Problem: which of 13 crystals of space group Imm2 that contain tin has a mean nearest-neighbour distance of 2.5086 Å, within 0.0400 Å? The mean nearest-neighbour distance is calculated with PET-MAD-S 1.6 in UPET, one candidate at a time.

The following table lists the mean atomic mass of the candidates, which is known beforehand.

```
candidate,mean atomic mass (u)
Si4SnC5,29
Si3Ge2Sn,58
SnPb4TeSeS3,125
Si4GeSn,51
SiGe3Sn2,81
CsRbSnI5F,110
Ag3Sn,111
Ge3Sn3N8,49
Zr3Sn3N8,53
Au2SnTe3,149
Ge4Sn,82
Mg6SiGeSn,41
Si4GeSn5,78
```

For crystals of space group Imm2 that contain tin, earlier results indicate that the mean nearest-neighbour distance is mostly larger where the mean atomic mass is higher. The choice of candidates follows this trend.

Zr3Sn3N8 is calculated first and gives 2.1160 Å. The last result is too low, so the next candidate has a higher mean atomic mass: Ge4Sn, with 82 u. It gives 2.4965 Å. The result is within the tolerance, so this is the crystal that was looked for.